Using PBEsol in VASP, we look for the strain along [100] under uniaxial stress at which the volume per atom of In5P3N2 (Imm2) comes to 20.665 Å³, with a tolerance of 0.010 Å³. The calculations are possible at -2.25, -1.5, -0.75 and 0 % and at no other setting.

We start at 0 % and obtain 20.848 Å³. The current value is too high, and stretching a crystal usually gives it more volume. The next setting is therefore -1.5 %. It returns 20.709 Å³. A linear estimate from the last two points puts the target at about -1.97 %. The closest setting available is -2.25 %, and it yields 20.637 Å³. The target of 20.665 Å³ lies between the results for -2.25 % and -1.5 %, two neighbouring settings, but neither result falls within the tolerance. The closest is -2.25 %, with 20.637 Å³. A straight line between the two results reaches the target at about -1.96 %.